For Ni5Pd3 (I4/mmm), the biaxial strain in the (001) plane is varied until the in-plane stress comes within 0.20 GPa of 2.05 GPa, with each setting calculated in Quantum ESPRESSO 7.5 at the PBE level. No setting other than -1, -0.5, +0.5 and +1 % can be used in a run.

A first calculation at -0.5 % yields -1.10 GPa.

The next setting is +1 %, since the value so far is too low and more stretching needs more tensile stress. The run with +1 % returns 2.06 GPa. This is within the tolerance around the target of 2.05 GPa, and the search is ended after two runs.